## Tuning the volume per atom of Nb3Co7Mo3 (R3m) by strain along [0001] under uniaxial stress

The question for Nb3Co7Mo3 (R3m) is which strain along [0001] under uniaxial stress puts its volume per atom at 13.26 Å³, allowing 0.01 Å³ either way. We find out with PBE calculations in the unnamed plane-wave code. Only the settings -2, -1, 0, +1 and +2 % were available for the calculations.

We start at +2 %, which gives 13.30 Å³.

The value so far is too high. Since stretching a crystal usually gives it more volume, the next setting should lie on the side that corrects this, so we try 0 %, which gives 13.16 Å³.

A linear estimate from the last two runs puts the target near +1.4 %, so we run at +1 %, the closest setting available, and get 13.23 Å³.

The settings +1 % and +2 % are neighbours, and the target of 13.26 Å³ lies between their results, yet neither result falls within the tolerance. The closer of the two is +1 %, with 13.23 Å³. A straight line between the two results reaches 13.26 Å³ at about +1.4 %.

The runs discussed so far are summarised below in the order in which they were performed.

| strain (%) | volume per atom (Å³) |
|---|---|
| 2 | 13.30 |
| 0 | 13.16 |
| 1 | 13.23 |